# Tuning the density of PbTe (NiAs type) through the biaxial strain in the (001) plane

At which biaxial strain in the (001) plane does the density of PbTe (NiAs type) come to 8.277 g/cm³, within 0.030 g/cm³? Calculations with HSE06 in VASP 6.6.1 answer this. The data set covers -4.5, -3, -1.5 and 0 % and no intermediate settings.

A first calculation at 0 % yields 7.909 g/cm³. So far the result is too low, and stretching a crystal usually lowers its density. This points to −3 % as the next setting. It gives 8.209 g/cm³.

That step moved in the right direction without reaching the target. A run at −4.5 %, further on, gives 8.361 g/cm³. Between −4.5 % and −3 %, two neighbouring settings, the results bracket 8.277 g/cm³, but neither is within the tolerance. −3 % is the nearer of the pair and gives 8.209 g/cm³. Drawing a straight line between the two results suggests that the target would be reached at about −3.7 %.